We vary the biaxial strain in the (100) plane for BaFeCoAs2 (I-4m2). The goal is an in-plane stress of 2.4 GPa, within 0.3 GPa. The calculations use PBE in VASP 6.6.1. The runs are limited to -2.4, -1.2, +1.2 and +2.4 %.

We start at +1.2 %. The result is 1.8 GPa. Our value is too low. It is known that more stretching needs more tensile stress. This points to +2.4 % as the next setting. With +2.4 %, the value is 3.4 GPa. The settings +1.2 % and +2.4 % sit next to each other, and 2.4 GPa lies between their results. The tolerance is not met by either. The nearest result is 1.8 GPa, from +1.2 %. A straight line through both results crosses 2.4 GPa at about +1.6 %.